I wanted to find the biaxial strain in its plane at which Sb2Te2O (single layer) has an ionisation energy of 4.544 eV (tolerance 0.008 eV), so I ran VASP with PBE at several settings. I can't choose the setting freely. The runs can be done at -1.5, -0.75, 0, +0.75 and +1.5 % and at no other values.

At 0 %, the first result was 4.616 eV. That is too high, and from one run I couldn't tell which way to go, so I tried −0.75 % next. It gave 4.578 eV. Following a straight line through the last two results, I expected the target near −1.42 %. So I tried −1.5 %, the nearest setting, and got 4.540 eV. This meets the target of 4.544 eV within the tolerance, and I ended the search after three runs.

I have put all of these runs in a table below, in the order they were done.

<table>
<tr><th>strain (%)</th><th>ionisation energy (eV)</th></tr>
<tr><td>0</td><td>4.616</td></tr>
<tr><td>−0.75</td><td>4.578</td></tr>
<tr><td>−1.5</td><td>4.540</td></tr>
</table>